Control of band gap in LuVO4 (I4_1/amd) by strain along [001] under uniaxial stress

Problem: determine the strain along [001] under uniaxial stress that gives LuVO4 (I4_1/amd) a band gap of 2.949 eV ± 0.005 eV. Method: PBEsol, as run in the unnamed code. The setting can take only the values -1.2, 0, +1.2 and +2.4 %, and each run uses one of these.

The search starts at 0 %. The result there is 2.915 eV. This is too low. One run does not show which direction to take, so a second run is made at +1.2 %, giving 2.884 eV.

A straight line through the last two runs reaches the target at about −1.3 %. The nearest available setting is −1.2 %, which gives 2.947 eV. Since this value is within the tolerance, no further run is needed. In total, the search took three runs.